The aim is to find the biaxial strain in the (001) plane for which Sc5InN6 (C2/m) has a strain normal to the plane of -1.0 %, with a tolerance of 0.1 %. Each run is a calculation with PET-OMAD-S in UPET. Results can be looked up for the settings -1.6, -0.8, +0.8 and +1.6 %, but not for any intermediate setting.

The first run, at -0.8 %, gives 0.5 %.

We know that a crystal that is stretched in a plane usually gets thinner across it. With the value too high, the next run uses +0.8 % and gives -0.5 %.

Drawing a straight line through the last two results, we expect the target at about +1.60 %. The run at +1.6 %, the nearest setting we can use, gives -1.0 %.

Since this is within the tolerance, the search is complete.